Selection of a crystal with a required change in volume per atom from point defects in crystals that contain mercury

From a set of 12 point defects in crystals that contain mercury, a crystal with a change in volume per atom of −10.4 % (tolerance 0.2 %) is sought. The calculations are carried out with SevenNet-l3i5 in SevenNet, for one candidate at a time.

Previous calculations give the following values of the distance to the site's neighbours for the candidates.

```
candidate,crystal structure,defect,mean distance to neighbours (Å)
MgZn2HgS4,P3m1,25% N,2.223
Cd2Hg2Te3Se,R3m,"Al-doped, cell of 32 atoms",2.683
Zn3Hg3TeSe5,P3m1,20% Bi,2.909
Mg2Zn2Hg3Te7,Cm,"Al-doped, cell of 28 atoms",2.689
GaCuHg2Te4,I-4,"Mg-doped, cell of 40 atoms",2.806
Ga2HgS4,I-4,"In-doped, cell of 35 atoms",2.528
Cd3HgTe4,R3m,"Se-doped, cell of 32 atoms",2.742
ZnCd2HgTe4,P3m1,"Sb-doped, cell of 32 atoms",2.741
Hg8Te7Se,Pmm2,12.5% Al,2.720
Cd2HgS3,Imm2,"Al-doped, −0.75% biaxial strain in the (001) plane, cell of 30 atoms",2.298
MgHgTeSe,R3m,"In-doped, cell of 28 atoms",2.717
Zn2Hg2SeS3,P3m1,"Sb-doped, cell of 32 atoms",2.634
```

Previous results for point defects in crystals that contain mercury suggest that the change in volume per atom is mostly larger when the distance to the site's neighbours is larger, and the candidates are chosen accordingly.

In-doped Ga2HgS4 is taken as the starting candidate, and its change in volume per atom is found to be 0.2 %. Too high, so MgZn2HgS4 with 25% N is tried next, with a smaller distance to the site's neighbours of 2.223 Å. Its result is −10.4 %. The result is within the tolerance, and the search ends with this crystal.